The task is to determine the pressure that brings the mean nearest-neighbour distance of GePBr (P6_3mc) to 2.5373 Å within 0.0020 Å. All runs use rev-vdW-DF2 in VASP. The accessible settings are limited to 0, 1, 2 and 3 GPa.

The search starts at 0 GPa, which gives 2.5472 Å.

Value so far: too high. Known behaviour: pressure usually brings the atoms closer together. Next setting: 2 GPa, result 2.5334 Å.

The last two runs, joined by a straight line, give an estimate of about 1.4 GPa. The next run is at 1 GPa, the nearest setting available, and gives 2.5421 Å.

The results for the adjacent settings 1 GPa and 2 GPa enclose 2.5373 Å, yet each lies outside the tolerance. The closest result belongs to 2 GPa and amounts to 2.5334 Å. Joining the two results by a straight line gives an estimate of about 1.6 GPa for the target.

Runs described above, in the order in which they were made:

| pressure (GPa) | mean nearest-neighbour distance (Å) |
|---|---|
| 0 | 2.5472 |
| 2 | 2.5334 |
| 1 | 2.5421 |